Search for the share of Zr replaced by Hf that gives Zr3O (R-3c) the wanted lattice parameter a

The aim is to find the share of Zr replaced by Hf at which Zr3O (R-3c) has a lattice parameter a of 5.569 Å (within 0.004 Å), using PBEsol calculations carried out with VASP. At 0, 33.3, 50, 83.3 and 100 %, and at no other setting, runs could be performed.

At 50 %, the initial value is 5.552 Å. One value that is too low does not indicate how the setting should change, so 100 % is tried next and gives 5.513 Å. Next, 33.3 % is chosen as the available setting nearest to 28 %, where a straight line through the last two results meets the target. It gives 5.571 Å. Thus 33.3 % is the setting sought, with 5.571 Å, reached in three runs.